I searched for the biaxial strain in the (0001) plane at which the volume per atom of WMoS4 (P-6m2) comes to 16.7 Å³, with a tolerance of 0.1 Å³, running PET-OMat-S+D3(BJ) in UPET. For this I'm restricted to runs at -3, -1.5, 0, +1.5 and +3 %.

I started at 0 % and got 17.6 Å³. At this point the value is too high. Since stretching a crystal usually gives it more volume, I moved to -3 %, which gave 16.7 Å³. That falls inside the tolerance, and the search took two runs in total.